### Choosing among crystals of two elements to match a set density

The aim is to find a crystal among 11 crystals of two elements whose density is 3.9 g/cm³, accurate to 0.2 g/cm³. Candidates are run one at a time with PW91 in VASP.

The mean atomic mass of all candidates is already available, as shown in the following table.

```json
[
  {"candidate": "TiPt (CsCl type)", "mean atomic mass (u)": 121},
  {"candidate": "TaF3 (ReO3 type)", "mean atomic mass (u)": 59},
  {"candidate": "BaO2 (I4/mmm)", "mean atomic mass (u)": 56},
  {"candidate": "HfO2 (rutile)", "mean atomic mass (u)": 70},
  {"candidate": "YHg (CsCl type)", "mean atomic mass (u)": 145},
  {"candidate": "CsMg3 (Pmm2)", "mean atomic mass (u)": 51},
  {"candidate": "RhO2 (fluorite)", "mean atomic mass (u)": 45},
  {"candidate": "GaF (zinc blende)", "mean atomic mass (u)": 44},
  {"candidate": "CdO (rock salt)", "mean atomic mass (u)": 64},
  {"candidate": "CdTe (zinc blende)", "mean atomic mass (u)": 120},
  {"candidate": "Ag2O (Pn-3m)", "mean atomic mass (u)": 77}
]
```

The choice is guided by earlier results for crystals of two elements, in which candidates with a higher mean atomic mass mostly have a higher density. A first calculation, for CsMg3, yields a density of 2.2 g/cm³. Too low, then, so we look for a higher mean atomic mass and pick Ag2O (77 u). The result is 6.9 g/cm³. The linear estimate from the last two results is a mean atomic mass of about 60 u. The closest remaining candidate is TaF3, at 59 u, which gives 5.6 g/cm³. Too high, then, so we look for a lower mean atomic mass and pick BaO2 (56 u). The result is 5.4 g/cm³. The results gathered so far, together with the search rule, narrow the mean atomic mass of the wanted crystal to between 51 u and 56 u. As there are no untried candidates in that range, the search ends here. The closest we got was BaO2's value of 5.4 g/cm³.